Matching the volume per atom of In2O3 (R-3c) to a goal through the share of In replaced by Sc

Using PBE in the unnamed code, we look for the share of In replaced by Sc that brings the volume per atom of In2O3 (R-3c) to 12.77 Å³, with a tolerance of 0.07 Å³. The available settings are limited to 0, 25, 50, 75 and 100 %.

The first calculation is done at 0 %. It comes out at 13.24 Å³. The value from the first run, made at one end of the range of settings, is too high. The remaining candidates all lie on one side of it. Taking 25 % next, we get 12.91 Å³. Still short of the target, though closer. Going further, to 50 %, we obtain 12.57 Å³. Here the search finds no suitable setting. Neighbours 25 % and 50 % give results on either side of 12.77 Å³, and both are outside the tolerance. The best we can do is 25 %, at 12.91 Å³. Interpolating in a straight line between the two results, the target would be reached at about 35 %.

To close this part, the table below shows each of the runs in turn, in the order they were made.

```
share replaced (%)  volume per atom (Å³)
0                                  13.24
25                                 12.91
50                                 12.57
```